I am searching 11 crystals of space group Pm-3m for a Debye temperature of 272.60 K, within 20.00 K, calculating one candidate at a time with PET-MAD-S 1.6 in UPET. I collected the volume per atom of the candidates from earlier calculations:

\begin{tabular}{lr}
\hline
candidate & volume per atom (Å³) \\
\hline
Sc3ZrN4 & 11.5 \\
Hf4C3N & 12.3 \\
Sc3InC & 18.7 \\
Mg3GaP & 22.7 \\
Ti4C3N & 10.1 \\
Sr3GeSe4 & 29.1 \\
Zr4C3N & 12.9 \\
V4N & 12.0 \\
Y3InP4 & 22.7 \\
Hf3CdN4 & 11.9 \\
SnPb3F8 & 17.1 \\
\hline
\end{tabular}

For crystals of space group Pm-3m, earlier results suggest that when the volume per atom is larger, the Debye temperature is mostly lower. That guides my next pick. Candidate 1 is Hf4C3N. Result: 526.59 K. That is too high, so next is a crystal with a larger volume per atom: Sc3InC, at 18.7 Å³. It gives 517.58 K. To bring the value down I chose Mg3GaP, whose volume per atom of 22.7 Å³ is larger. Its result is 331.62 K. Too high. I moved to Sr3GeSe4, whose volume per atom is larger (29.1 Å³), and got 275.98 K. Good enough: this crystal meets the target, and it took four runs.